We looked for a crystal with a Young's modulus of 61 GPa, give or take 4 GPa, among 13 crystals of space group Cm. Candidates were calculated one by one with SevenNet-0 in SevenNet.

The table below lists the mean nearest-neighbour distance of each candidate, as found in earlier calculations.

| candidate | mean nearest-neighbour distance (Å) |
|---|---|
| Ga2InSb3 | 2.73 |
| MgZn3Cd2O6 | 2.04 |
| Si6Ge3C | 2.21 |
| Fe2CoPtB2 | 2.09 |
| TaSi5Ge3C3 | 2.03 |
| Al3GaSe6 | 2.46 |
| CoNi2IrSi8 | 2.32 |
| NbSi7C8 | 1.90 |
| AlIn3Sb2P2 | 2.58 |
| Zn3Ga2GeO8 | 1.95 |
| Al4Sb3As | 2.59 |
| LuScTa2O8 | 1.98 |
| MgIn2Cd2SiO8 | 1.98 |

Earlier results for crystals of space group Cm show that those with a larger mean nearest-neighbour distance mostly have a lower Young's modulus. This helps decide which candidate to try next.

1. A first calculation for Fe2CoPtB2 gives a Young's modulus of 130 GPa.
2. The result is above the target, so the next candidate should have a larger mean nearest-neighbour distance. Al3GaSe6, with 2.46 Å, comes out at 59 GPa.

That fits, so the search stops with this crystal.